# Among crystals of space group Cmmm, a crystal with the right density

This search aims to find which of 10 crystals of space group Cmmm reaches a density of 11.926 g/cm³, to within 0.300 g/cm³. The calculations use r2SCAN in the unnamed code, one crystal after another.

The mean atomic mass of all candidates is already available and is shown below.

| candidate | mean atomic mass (u) |
|---|---|
| Ga2AgAs2 | 79.43 |
| NbAl6Mo | 43.84 |
| W2SiGe | 117.10 |
| SrZn2O3 | 44.40 |
| BiSbTe2O2 | 102.99 |
| CaSnS2 | 55.73 |
| TaRe | 183.58 |
| ZrHf2Pb3O9 | 80.92 |
| ZnCdO2 | 52.45 |
| SrCu2O3 | 43.78 |

For crystals of space group Cmmm, previous calculations show that those with a higher mean atomic mass usually also have a higher density, and the search makes use of this trend.

The first candidate is ZnCdO2, and its density comes out at 5.990 g/cm³.

Being too low, the result points towards a higher mean atomic mass, so W2SiGe is tried next. Its mean atomic mass is 117.10 u, and it yields 13.042 g/cm³.

Following a straight line through the last two points leads to a mean atomic mass of about 106.87 u. The best match left is BiSbTe2O2, with 102.99 u, and the calculation returns 7.168 g/cm³.

After three runs, the search ends without a match. Judging by the results gathered so far and the rule that steered the search, the crystal we are looking for should have its mean atomic mass somewhere between 102.99 u and 117.10 u, yet none of the candidates still untried falls in that window. The nearest result came from W2SiGe, at 13.042 g/cm³.